This search finds the pressure that brings the minimum direct gap of Al2GaInSbAs3 (P2_1) to 0.750 eV, with a tolerance of 0.010 eV. All runs were done with PBEsol in GPAW. For this question, the choice is limited to 0, 1.5, 3, 4.5 and 6 GPa, since those are the only settings at which runs are possible.

At 0 GPa, the result is 0.606 eV. We began at the edge of the range of settings, and the value fell short. The search can only continue on the remaining side, and the next candidate is 3 GPa, giving 0.775 eV.

Since the results at 0 GPa and 3 GPa bracket the target, we try 1.5 GPa, which lies between them. The result is 0.704 eV. Between the neighbouring settings 1.5 GPa and 3 GPa the result passes through the target of 0.750 eV, but neither setting lands inside the tolerance. The best available is 3 GPa, giving 0.775 eV. A straight-line estimate places the crossing near 2.5 GPa.